Which of 12 crystals of space group Pmmm that contain germanium has a maximum zone-centre phonon frequency without LO shift of 365.65 cm⁻¹, within 20.00 cm⁻¹? To find out, the maximum zone-centre phonon frequency without LO shift is calculated with r2SCAN in the unnamed code, one candidate at a time.

Earlier calculations supply one number per candidate, the volume per atom:

| candidate | volume per atom (Å³) |
|---|---|
| Ge3SnO8 | 10.03 |
| Ta2SiGe | 16.14 |
| Hf3GeO8 | 11.83 |
| HfSiGe2O8 | 9.86 |
| SiGe2PbO8 | 10.16 |
| Ti3VSi2Ge2 | 14.81 |
| SiGe3O8 | 8.92 |
| Zr2SiGe | 18.85 |
| TiTaGe2 | 16.17 |
| GeSnO4 | 10.76 |
| TiGe3O8 | 9.61 |
| SiGeO4 | 8.55 |

The search is guided by earlier results for crystals of space group Pmmm that contain germanium, in which a larger volume per atom usually came with a lower maximum zone-centre phonon frequency without LO shift.

1. Calculated first, SiGe3O8 yields a maximum zone-centre phonon frequency without LO shift of 895.75 cm⁻¹.
2. The value is above the target, so the next choice is Ti3VSi2Ge2, with a larger volume per atom of 14.81 Å³, and it gives 368.72 cm⁻¹.

That matches the target of 365.65 cm⁻¹ within the tolerance, so the search ends with this crystal.